The target is an elastic constant C11 of 363.01 GPa, within 10.00 GPa. The candidates are 16 crystals that contain aluminium. Each is calculated in turn with PBE in the unnamed plane-wave code.

From earlier calculations we have the following formation energies.

| candidate | structure | formation energy (eV/atom) |
|---|---|---|
| Al4In4Sb3AsP4 | R3m | -0.2687 |
| ScAl3O6 | R3 | -3.0713 |
| AlInO3 | cubic perovskite | -1.7972 |
| Sr4TaNbAl2O12 | I4/mmm | -2.9729 |
| TiAlRu2 | Heusler | -0.7430 |
| TiAl2Pt | Heusler | -0.6165 |
| AlGaIn2P4 | P3m1 | -0.3475 |
| ScAlO3 | R3c | -3.2083 |
| AlBPN | P3m1 | -0.7437 |
| TiAlNi2 | Heusler | -0.6280 |
| Ti3Al2W3C4 | P-3m1 | -0.5218 |
| ScAlBi2O6 | R3 | -2.0551 |
| SrAl2GaSi | P-3m1 | -0.2312 |
| Zn4AlInO7 | P6_3/mmc | -1.7358 |
| InAlSb2 | R3m | -0.1311 |
| TaAlWC | R3m | -0.1972 |

Earlier results for crystals that contain aluminium show a pattern. Those with a higher formation energy mostly have a lower elastic constant C11. This guides the choice. The first candidate is TiAlRu2. Its elastic constant C11 comes out as 332.78 GPa. The value falls short of the target. We pick a lower formation energy. AlBPN has -0.7437 eV/atom and yields 359.82 GPa. The result meets 363.01 GPa. So this crystal is the answer.